The aim is to find the biaxial strain in the (001) plane at which Pd (fcc) has a Fermi velocity of 2.884 ×10⁵ m/s, to within 0.008 ×10⁵ m/s. Runs are made with AM05 in Elk 10.4.9. The crystal structures were relaxed beforehand with r2SCAN, a different method from the one used for these values. Only the following settings can be run: -3, -2, -1 and 0 %.

Starting at 0 %, the value comes out as 2.859 ×10⁵ m/s. First run: extreme setting, value too low. Only the settings on one side remain, so -2 % comes next. Result: 2.932 ×10⁵ m/s. A straight line through the last two runs reaches the target at about -0.7 %. The nearest available setting is -1 %, which gives 2.883 ×10⁵ m/s. That is close enough to the target 2.884 ×10⁵ m/s, and the search ends after three runs.